The change in volume per atom of NaF (rock salt) is to be brought to −2.8 %, within 0.3 %, by a suitable choice of pressure. The calculations use PBEsol in Quantum ESPRESSO. Runs are possible at 1.5, 3, 4.5 and 6 GPa, and not at any setting in between.

Starting at 4.5 GPa, the calculation gives −7.4 %. This is too low. With only one run, the direction is not yet known, so a second run is made at 6 GPa. It gives −9.3 %. A linear estimate from the last two results places the target near 0.9 GPa, so the next run is at 1.5 GPa, the closest setting. It gives −2.8 %. The target, −2.8 %, is reached within the tolerance, so the search ends.